Task: find the pressure at which the density of LiScAg2Cl6 (Fm-3m) reaches 3.854 g/cm³, within 0.030 g/cm³. Calculations with PBE in ABINIT answer this. At 0, 1.5, 3, 4.5 and 6 GPa a run is possible, and at no other setting.

The first run, at 0 GPa, gives 3.337 g/cm³. So far the result is too low, and pressure raises the density. That points to 1.5 GPa, which gives 3.487 g/cm³.

The last two results, joined by a straight line, point to about 5.2 GPa. At 4.5 GPa, the closest setting, the value is 3.743 g/cm³. From the last two runs, a linear estimate gives roughly 5.8 GPa. 6 GPa is the nearest setting on offer, and it yields 3.860 g/cm³. That is within the tolerance of the target, so the search ends.